## Screening crystals of three elements for a wanted value of formation energy

Here I look among 9 crystals of three elements for one with a formation energy of -3.368 eV/atom within 0.060 eV/atom, calculating each candidate in turn with PBE in VASP 6.6.1. From earlier calculations, the candidates have the following mean nearest-neighbour distances.

| candidate | structure | mean nearest-neighbour distance (Å) |
|---|---|---|
| Mn3Zn4Cu | Im-3m | 2.607 |
| Ti2GaCo3 | P6_3/mmc | 2.458 |
| Hf3NbN4 | C2/m | 2.229 |
| La5AlO9 | R3 | 2.175 |
| CuBiSe2 | R3m | 2.580 |
| Pb2TeSe | Pm | 3.112 |
| PdIrSi2 | Pmc2_1 | 2.429 |
| BaPt2S3 | P4_12_12 | 2.476 |
| CoNi2Ge6 | P-3m1 | 2.461 |

Among crystals of three elements, a larger mean nearest-neighbour distance has mostly gone with a higher formation energy in earlier results, and this guides my choice.

First I calculate Ti2GaCo3: -0.389 eV/atom.

Too high. I move to a smaller mean nearest-neighbour distance and choose La5AlO9 (2.175 Å), which gives -3.337 eV/atom.

That matches the target of -3.368 eV/atom within the tolerance, so I stop here.